This section determines the strain along [100] under uniaxial stress at which the maximum zone-centre phonon frequency without LO shift of ScAlN2 (P4/mmm) reaches 625.6 cm⁻¹, within 0.5 cm⁻¹, using PET-OMat-S calculations in UPET. Calculations are available only at the settings -2, -1, 0, +1 and +2 %.

The first run, at 0 %, gives 630.0 cm⁻¹. This value is too high, and a single run does not show which direction to take, so a second run is made at +1 %. It gives 632.5 cm⁻¹. Following a straight line through the two latest results leads to about -1.8 %. The nearest setting, -2 %, produces 625.5 cm⁻¹. This value lies within the tolerance of the target, so the search stops here.